### Finding the pressure that gives ScTaO4 (P-4m2) a target effective hole mass

Calculations with PBEsol in VASP are used to find out at which pressure the effective hole mass of ScTaO4 (P-4m2) equals 1.112 mₑ, to within 0.005 mₑ. Only the settings 0, 2.5, 5, 7.5 and 10 GPa can be computed.

The first run, at 10 GPa, gives 1.095 mₑ. Because the first run was made at an extreme setting and came out too low, every remaining choice lies on one side of it. The workflow therefore moves to 5 GPa, and this run returns 1.143 mₑ. The last two results define a straight line that reaches the target at about 8.2 GPa. Since the closest setting available is 7.5 GPa, the next run uses it and gives 1.112 mₑ. This value matches 1.112 mₑ within the tolerance, which ends the search.